Which of 8 films that contain aluminium has a minimum direct gap of 3.6 eV, within 0.1 eV? This was determined by calculating the minimum direct gap of one candidate at a time in VASP with r2SCAN. Earlier calculations provide mean nearest-neighbour distance for all candidates, as summarised below.

| candidate | crystal structure | film | mean nearest-neighbour distance (Å) |
|---|---|---|---|
| AlN(001) | rock salt | 18.2 Å | 2.011 |
| AlGa2As3(010) | Imm2 | 18.1 Å | 2.441 |
| AlGa2As2P(010) | Cm | 5.9 Å | 2.378 |
| Al2In2BP5(010) | Cm | 5.8 Å | 2.220 |
| InAlN2(010) | Cm | 5.0 Å | 1.903 |
| ScAlO3(11-20) | R3c | 10.1 Å | 1.896 |
| InAlSb2(11-20) | P3m1 | 4.5 Å | 2.669 |
| Al2GaInN4(010) | Cm | 6.5 Å | 1.872 |

Since earlier results for films that contain aluminium show that a smaller minimum direct gap is mostly found together with a larger mean nearest-neighbour distance, the candidates were chosen accordingly.

1. A first calculation for ScAlO3(11-20) yields 4.4 eV.
2. To bring the result down, AlN(001) was tried, having a larger mean nearest-neighbour distance of 2.011 Å. It gives 3.9 eV.
3. The value is too high. A candidate with a larger mean nearest-neighbour distance, Al2In2BP5(010) at 2.220 Å, was calculated next and yields 0.7 eV.

The search is concluded without a match. Based on the results so far and the selection rule used, the sought crystal should have a mean nearest-neighbour distance between 2.011 Å and 2.220 Å, but none of the untried candidates falls in that range. The closest result, 3.9 eV, was obtained for AlN(001).